The aim was to find which of 11 crystals of space group I4/m that contain oxygen had a volume per atom of 15.3 Å³, within 0.2 Å³. The volume per atom was calculated for one candidate at a time with PBE in VASP.

The table below gives the known mean atomic mass of each candidate.

| candidate | mean atomic mass (u) |
|---|---|
| Ti4O5 | 30 |
| Sr2TaBiO6 | 66 |
| MgZn2WO6 | 43 |
| TaPb2BiO6 | 90 |
| Mg2ZrTiO6 | 28 |
| HfTiCd2O6 | 55 |
| KIr4O8 | 72 |
| Sr2PtSeO6 | 55 |
| Ba2TaBiO6 | 76 |
| Ca2TiMoO6 | 32 |
| Ca2TaBiO6 | 57 |

Among crystals of space group I4/m that contain oxygen, a higher mean atomic mass mostly went with a larger volume per atom in earlier results, and the search made use of this.

The search started from Ba2TaBiO6, which gave 16.2 Å³. To bring the value down, a lower mean atomic mass was needed. Sr2TaBiO6, with a mean atomic mass of 66 u, came next and gave 15.2 Å³. The value was within the tolerance, so this crystal was taken as the result of the search.